## Finding the biaxial strain in the (11-20) plane that gives Ir (hcp) a chosen density

We want the density of Ir (hcp) to equal 21.562 g/cm³, within 0.050 g/cm³. The setting we vary is the biaxial strain in the (11-20) plane. Each run is a PET-OMat-S calculation in UPET. Only the following settings can be chosen for a run: 0, +1.2, +2.4 and +3.6 %.

At 0 %, the first calculation yields 21.916 g/cm³.

The current value is too high. Here the physics helps, since stretching a crystal usually lowers its density. The next setting is therefore +2.4 %. It gives 21.236 g/cm³.

A straight line through the two latest points crosses the target at roughly +1.2 %. So we go to +1.2 %, the nearest setting. This gives 21.581 g/cm³.

The result is close enough to the target of 21.562 g/cm³. We can stop the search now.

The table below lists every run described above, in the order in which it was made.

| strain (%) | density (g/cm³) |
|---|---|
| 0 | 21.916 |
| 2.4 | 21.236 |
| 1.2 | 21.581 |